The task was to find a crystal with a band gap of 1.078 eV, within 0.200 eV, among 16 crystals that contain palladium. Calculations used HSEsol in VASP, one crystal after another. Before these calculations, the structures were relaxed with PBEsol.

The mean atomic mass did not need calculating. It was known for all candidates, as follows.

| candidate | mean atomic mass (u) |
|---|---|
| HgPdP4 (Pc) | 72 |
| ZnPdP4 (Pc) | 49 |
| Cs2PdI6 (Fm-3m) | 126 |
| Cs2PdBr6 (Fm-3m) | 95 |
| Cs4NiPdSb4 (C2/m) | 118 |
| PdPt3Se4S4 (P-1) | 95 |
| ScPdSb (half-Heusler) | 91 |
| Na2PdH4 (I4/mmm) | 22 |
| HfPdSi (Pnma) | 104 |
| KNaPdH4 (I-4m2) | 25 |
| Cs2PdF6 (Fm-3m) | 54 |
| CdPdP4 (Pc) | 57 |
| PdTe2 (Pa-3) | 121 |
| PdSbS (P2_13) | 87 |
| CsKPdF6 (F-43m) | 44 |
| K2PdH4 (I4/mmm) | 27 |

For crystals that contain palladium, earlier data linked mean atomic mass and band gap. A higher mean atomic mass mostly came with a smaller band gap. That guided which candidate we tried. First came Cs2PdI6. Its band gap was 0.450 eV. Too low. The next candidate needed a lower mean atomic mass. Cs4NiPdSb4 had 118 u and gave 1.180 eV. That was within the tolerance, so this crystal was the one sought. No more crystals were tried.